The goal is a density of 4.80 g/cm³, with a tolerance of 0.08 g/cm³, among 14 crystals of space group P1. We work through them one by one with PBE calculations in GPAW. The mean atomic mass of every candidate is known in advance, so here it is.

<table>
<tr><th>candidate</th><th>mean atomic mass (u)</th></tr>
<tr><td>In2Cu2Te2SeS</td><td>90</td></tr>
<tr><td>TaNbGeSe</td><td>106</td></tr>
<tr><td>ZnAl2P2I2</td><td>62</td></tr>
<tr><td>Be2SiGeAs2P2</td><td>41</td></tr>
<tr><td>SiGe</td><td>50</td></tr>
<tr><td>LiCuAgTeS3I</td><td>66</td></tr>
<tr><td>HfSiGe2N4O2</td><td>44</td></tr>
<tr><td>Ga4SeS5</td><td>52</td></tr>
<tr><td>Si10GeSn8C</td><td>66</td></tr>
<tr><td>CoCuAs2P2</td><td>56</td></tr>
<tr><td>NaAgBi2P4Se12</td><td>81</td></tr>
<tr><td>Zn4Si2GeSnN8</td><td>39</td></tr>
<tr><td>SiGe2SnO8</td><td>35</td></tr>
<tr><td>SiGeSnO6</td><td>35</td></tr>
</table>

So for crystals of space group P1, the earlier results suggest a rule: when the mean atomic mass is higher, the density is mostly higher too. We use that to pick candidates.

The first candidate is Ga4SeS5, which gives 3.69 g/cm³. The value is below the target, so we move to LiCuAgTeS3I, with its higher mean atomic mass of 66 u. It gives 4.42 g/cm³. Too low. We go to a higher mean atomic mass and take NaAgBi2P4Se12, whose mean atomic mass is 81 u. That gives 4.78 g/cm³. That is within the tolerance, so this crystal is the one we were looking for, found after three runs.